## Determination of the pressure that sets the minimum direct gap of Ge2TeS (Cm)

Question: at which pressure does the minimum direct gap of Ge2TeS (Cm) reach 0.555 eV, within 0.030 eV? Calculations with PBE in GPAW are used to answer it. Before these calculations, all structures had been relaxed with r2SCAN. The available settings are restricted to 0, 2, 4 and 6 GPa.

A first calculation at 2 GPa gives 0.452 eV. Since the value is too low and its dependence on the setting is not yet known, a second run is made at 0 GPa. It gives 0.615 eV. Neither 0 GPa nor 2 GPa reaches the tolerance, although the target of 0.555 eV lies between their results and the two settings are neighbours. The search therefore ends without a match. Closest: 0 GPa, with 0.615 eV. By linear interpolation, the target would be reached at about 0.7 GPa.